I sought the biaxial strain in the (001) plane at which the minimum direct gap of Si3CO8 (C2) comes to 9.842 eV with a tolerance of 0.007 eV, running GLLB-SC calculations in GPAW at several settings. The geometries come from an earlier relaxation with PBEsol. Calculations are available only at the following settings: -1.5, -0.75, 0, +0.75 and +1.5 %.

The first run, at +1.5 %, gives 9.798 eV. I began at one end of the range of settings, and the result there was too low. All remaining candidates lie on the opposite side, so the second run uses 0 %. It gives 9.877 eV.

From the last two runs, a linear estimate puts the target at roughly +0.66 %. At +0.75 %, the nearest available setting, the result is 9.843 eV. With this result inside the tolerance, no further runs are needed. The search took three runs.